We look for the pressure at which SnTeS (P3m1) has a lattice parameter a of 3.85 Å. A difference of 0.01 Å is allowed. The runs use vdW-DF-cx in VASP. The available settings are 0, 2, 4 and 6 GPa. Runs at any other setting are not possible.

We begin with 0 GPa and obtain 3.87 Å. With the value too high, and knowing that pressure usually shortens the lattice parameters, we choose 2 GPa. This run gives 3.85 Å. This meets the target. The search is over after two runs.